We look for the biaxial strain in the (001) plane at which LuAu (CsCl type) has a volume per atom of 21.9 Å³, within 0.1 Å³, and run r2SCAN calculations in the unnamed code to find it. The workflow accepts only -1.5, 0, +1.5 and +3 % as settings, so the answer has to come from this list.

Our first run uses 0 % and returns 21.5 Å³. The current value is too low. Physics tells us that stretching a crystal usually gives it more volume. On that basis we pick +3 % next and get 22.1 Å³. A straight line through the last two runs reaches the target at about +2.0 %. The nearest available setting is +1.5 %, which gives 21.8 Å³. That is close enough to the target of 21.9 Å³, and the search ends.